The biaxial strain in the (001) plane is sought at which the mean nearest-neighbour distance of AlGa3P4 (P-43m) reaches 2.3445 Å, within 0.0020 Å. This is answered by calculations with PBEsol in VASP 6.6.1. Available settings: -3, -1.5, 0, +1.5 and +3 %. No other settings can be run.

The search is started at 0 %. The result is 2.3575 Å.

The present value is too high. The side to search is set by a known relation: stretching a crystal usually moves its atoms apart. Accordingly -3 % is used. It yields 2.3320 Å.

From a linear estimate, the target is expected near -1.5 %. So -1.5 % is used, as the closest setting. The result is 2.3446 Å.

This lies within the tolerance of the target. The search is finished after three runs.